I searched for the shear strain between [001] and [110] at which the calculated minimum direct gap of SiO2 (P4_12_12) equals 10.837 eV within 0.003 eV. All runs used DD-RSH-CAM in VASP. All structures had first been relaxed using HSE06. I could run the calculations only at the following settings: 0, +1.5, +3 and +4.5 %.

The first run, at +3 %, gave 10.805 eV.

The result lay below the target, and with only one run the direction was unclear. A run at 0 % gave 10.838 eV. With this value inside the tolerance, I ended the search, having made two runs.